The question here is which of 13 crystals of four elements has a maximum instantaneous d-shell moment of 3.17 μB, within 0.09 μB. The maximum instantaneous d-shell moment is calculated for one candidate at a time with PBEsol+DMFT in w2dynamics 1.1.5 on the bands of Quantum ESPRESSO 7.5. The structures used here were relaxed beforehand with PBEsol, a separate method from the one used for the properties. DMFT describes the paramagnet at 600 K.

Each candidate's maximum lasting d-shell moment has been calculated before, and the table below summarizes these results.

| candidate | max. lasting moment of a d shell (μB) |
|---|---|
| FeCoNiPt (Pmmm) | 2.51 |
| FeCoPtMo (P4/mmm) | 2.28 |
| Mn4Co2SiSn (P-4m2) | 3.08 |
| CoNi4Cu3O8 (R-3m) | 1.63 |
| CaMnAsF (P4/nmm) | 4.35 |
| Mn4Co2SiPb (P-4m2) | 3.06 |
| InCo4Sn2Sb (I4/mmm) | 0.20 |
| Ba2ScRuO6 (Fm-3m) | 2.31 |
| AlCoCuRu (P4mm) | 0.51 |
| Ba2SrRuO6 (R-3) | 1.45 |
| Fe2Ni2Ir5Si (P4/mmm) | 1.20 |
| Sr2FePbO6 (I4/m) | 3.52 |
| Mn4Co2SiGe (P-4m2) | 2.83 |

Earlier results for crystals of four elements indicate that a larger maximum lasting d-shell moment mostly goes with a larger maximum instantaneous d-shell moment, and the workflow uses this to choose among the candidates.

Beginning with Mn4Co2SiSn, the workflow obtains a maximum instantaneous d-shell moment of 3.33 μB. Since the result lies above the target, a crystal with a smaller maximum lasting d-shell moment is taken next: Mn4Co2SiGe, at 2.83 μB, which gives 3.14 μB. Since the result lies within the tolerance around the target of 3.17 μB, this crystal is the one sought, and the search is complete.